This search looks among 13 crystals of space group R-3m for one with an electronic permittivity of 3.7, within 0.2. Candidates are calculated one by one with PBEsol in VASP. The minimum direct gap of every candidate is known from earlier calculations. We list them below.

| candidate | minimum direct gap (eV) |
|---|---|
| Mg6ZnO7 | 3.470 |
| NaScF4 | 6.284 |
| K5ICl4 | 3.533 |
| NaYS2 | 2.971 |
| Li7AgO4 | 2.666 |
| Ca2PCl | 1.635 |
| CaPbS2 | 1.608 |
| BaCdF4 | 4.261 |
| ZnSiN2 | 2.785 |
| BaSrTe2 | 2.014 |
| CsYTe2 | 1.854 |
| Ba3Ta2O8 | 4.561 |
| Ca3P2O8 | 5.562 |

Earlier results for crystals of space group R-3m show a trend. Those with a larger minimum direct gap mostly have a lower electronic permittivity. We use this to guide the choice. The first candidate is ZnSiN2. Its electronic permittivity comes out at 6.7. Since the value is too high, we move to a larger minimum direct gap. The candidate is Ca3P2O8 (5.562 eV), which gives 3.3. This is under the target. Next is Ba3Ta2O8, with a smaller minimum direct gap of 4.561 eV. The result is 3.8. The value fits the target within the tolerance. The search ends after three runs.